Search over the pressure for a target density of SiO2 (rutile)

We searched for the pressure that brought the density of SiO2 (rutile) to 4.153 g/cm³, within 0.006 g/cm³, using PET-OMat-S calculations performed with UPET. The grid of settings comprised 0, 2, 4 and 8 GPa only.

A first calculation was made at 0 GPa and gave 4.133 g/cm³. Because pressure raises the density, and the result up to that point was too low, 4 GPa was chosen next. It gave 4.196 g/cm³. According to a linear estimate based on the last two runs, the target lay at about 1.3 GPa. The next run was therefore made at 2 GPa, giving 4.165 g/cm³. Although the target of 4.153 g/cm³ fell between the results of the adjacent settings 0 GPa and 2 GPa, neither was within the tolerance. The nearest result was 4.165 g/cm³, obtained with 2 GPa. Interpolating linearly gave an estimate of about 1.2 GPa for the target.